**Search over pressure for a target maximum zone-centre phonon frequency without LO shift in ZrRu (CsCl type)**

Below, the pressure is varied for ZrRu (CsCl type) until its maximum zone-centre phonon frequency without LO shift lies within 2.0 cm⁻¹ of 192.3 cm⁻¹. The calculations were done in UPET 0.3.1 with PET-OMAD-S. Results can be looked up for the settings 0, 5, 10 and 20 GPa, but not for any intermediate setting.

We start at 0 GPa, which gives 180.7 cm⁻¹. The first run was made at an extreme setting, and the result was below the target. Only one side of the range is left to try. With 5 GPa the value is 192.7 cm⁻¹. With this result the target of 192.3 cm⁻¹ is met, and the search ends.